**Which of the crystals that contain lead meets a target minimum direct gap**

Calculations with G0W0@PBE in ABINIT search 8 crystals that contain lead for a minimum direct gap of 4.4 eV, within 0.2 eV, one candidate at a time. We take the geometries from an earlier relaxation with LDA.

The known mean atomic mass of the candidates is collected in the following table.

\begin{tabular}{lrr}
\hline
candidate & structure & mean atomic mass (u) \\
\hline
SnPbO3 & Amm2 & 74.78 \\
CsPbBr2Cl & P4/mmm & 107.07 \\
PbF2 & fluorite & 81.73 \\
CsPbI3 & cubic perovskite & 144.16 \\
CsPbBr3 & cubic perovskite & 115.96 \\
PbClF & P4/nmm & 87.22 \\
SnPbO3 & P4mm & 74.78 \\
PbTe & rock salt & 167.40 \\
\hline
\end{tabular}

Earlier results indicate that, within crystals that contain lead, the minimum direct gap is mostly smaller where the mean atomic mass is higher. This trend guides the selection. We begin with PbTe and obtain 0.9 eV. That is too low, so the next candidate has a lower mean atomic mass: CsPbBr2Cl, at 107.07 u. It gives 2.3 eV. The result falls short of the target. We turn to a crystal with a lower mean atomic mass, SnPbO3 (Amm2) with 74.78 u, and obtain 4.3 eV. This crystal is the one the search looks for, so the search ends.